At which biaxial strain in the (001) plane does the longitudinal speed of sound of Zn2TeS (P-4m2) reach 4.221 km/s, within 0.008 km/s? This is answered by calculations with PBEsol in Quantum ESPRESSO. Only the settings 0, +1.2, +2.4 and +3.6 % can be computed.

The first run, at 0 %, gives 4.383 km/s. An extreme setting was used first, and the value it produced is above the target. Because no setting lies further out, the search proceeds inward to +2.4 %, which gives 4.284 km/s.

A straight line through the last two points puts the target near +3.9 %. We run at +3.6 %, the nearest available setting, and obtain 4.221 km/s. This agrees with the target of 4.221 km/s to within the tolerance, which ends the search after three runs.